The aim is to find the biaxial strain in the (001) plane that brings the mean nearest-neighbour distance of Hf4TeSe6S (Pm) to 2.663 Å, to within 0.001 Å. Calculations use PBE+D3(BJ) in VASP. The available settings are -1.2, 0, +1.2 and +2.4 %, and runs are limited to these.

A first run at 0 % returns 2.645 Å. Next comes +1.2 %, chosen because stretching a crystal usually moves its atoms apart and the value so far is too low. This run gives 2.654 Å. The linear estimate from the last two runs is about +2.4 %. At +2.4 %, the nearest setting available, the result is 2.663 Å. Since this falls within the tolerance, no further run is needed.